### Tuning the lattice parameter c of Zr2N (rutile) by share of Zr replaced by Nb

This entry seeks the share of Zr replaced by Nb at which Zr2N (rutile) has a lattice parameter c of 3.2657 Å. A deviation of 0.0020 Å is accepted. The runs use PET-OMat-S in UPET 0.3.1. Each run must use one of the settings 0, 6.25, 12.5 and 25 %.

The first run, at 12.5 %, gives 3.2874 Å.

The target is lower. With one run only, the way to go is unclear. The next run is at 0 %. It gives 3.3054 Å.

A straight line through the two latest points reaches the target at roughly 27.6 %. The setting 25 % comes closest. The run there gives 3.2669 Å.

The tolerance is met. The search is complete after three runs.